## Search over biaxial strain in the (001) plane for a target in-plane stress in Si4GeC3 (P-43m)

Our aim was to locate the biaxial strain in the (001) plane at which Si4GeC3 (P-43m) has an in-plane stress of -4.2 GPa, allowing a deviation of 0.6 GPa, and we did this through a series of HSE03 calculations in the unnamed code. The calculations could only be carried out at -1.6, -0.8, +0.8 and +1.6 %, so the answer has to be read from these settings.

Our starting point was -0.8 %, where the calculation gave -2.7 GPa. Since more stretching needs more tensile stress, and the value found so far was too high, the search shifted to -1.6 %, where the result was -5.6 GPa. With the neighbouring settings -1.6 % and -0.8 % bracketing the target of -4.2 GPa but neither result within the tolerance, the search concluded without success. Of the two, -1.6 % came nearest, at -5.6 GPa. Linear interpolation between them gives an estimate of about -1.21 %.